The mean nearest-neighbour distance of TaNbO4 (Cmmm) should come to 2.0114 Å, within 0.0010 Å. The question is which pressure achieves this. Runs with PBEsol in VASP are used to find out. Only 0, 3, 6 and 9 GPa can be used. Other settings are not available for runs.

The search starts at 3 GPa. The result is 2.0018 Å.

So far the result is too low. Since pressure usually brings the atoms closer together, the search moves to 0 GPa. That run gives 2.0109 Å.

The target is met. The search ends here, after two runs.